For In3Au2Pd (R3m), the pressure is varied until the mean nearest-neighbour distance reaches 2.706 Å within 0.006 Å. All runs use PET-OMat-S in UPET 0.3.1. The set of permitted settings is limited to 0, 2, 4 and 8 GPa.

Starting at 0 GPa, the run returns 2.762 Å. 2 GPa is chosen next because the value is too high and pressure usually brings the atoms closer together. The calculation returns 2.742 Å. The last two runs define a straight line that meets the target at about 5.6 GPa. The nearest possible setting, 4 GPa, yields 2.724 Å. Not far enough yet, so the search continues in the same direction to 8 GPa, which gives 2.693 Å. Between 4 GPa and 8 GPa the result passes the target of 2.706 Å, but both values stay outside the tolerance and no further setting is available. The best result is 2.693 Å, at 8 GPa. A straight line through the two results reaches the target at about 6.3 GPa.

The complete sequence of runs, as performed, is given in the table that follows.

| pressure (GPa) | mean nearest-neighbour distance (Å) |
|---|---|
| 0 | 2.762 |
| 2 | 2.742 |
| 4 | 2.724 |
| 8 | 2.693 |